Which of 10 crystals of space group C2/c that contain oxygen has a band gap of 3.5 eV, within 0.2 eV? Candidates are calculated one at a time with r2SCAN in VASP.

Values of the formation energy from earlier calculations are available for the candidates and are summarised below.

```
candidate  formation energy (eV/atom)
MgZnGe2O6                     -2.0824
LuYSi2O7                      -3.5368
InCuW2O8                      -2.0119
NaFeSn2O6                     -1.7178
CdSi2SnO6                     -2.3294
MgZnSi2O6                     -2.8119
NaMgAlO3                      -2.5699
Mn2CrO4                       -2.2339
LaYSi2O7                      -3.5002
CaPb2O5                       -1.5057
```

Earlier results for crystals of space group C2/c that contain oxygen show that those with a higher formation energy mostly have a smaller band gap. This was used to guide the choice.

1. The first candidate is LaYSi2O7, with a band gap of 5.2 eV.
2. The value exceeds the target. Next is MgZnSi2O6, whose formation energy is higher, at -2.8119 eV/atom. The result is 4.7 eV.
3. Because the result is too high, CdSi2SnO6 is calculated next, as its formation energy of -2.3294 eV/atom is higher. It gives 3.4 eV.

Since the result agrees with 3.5 eV, this crystal is the one that was looked for.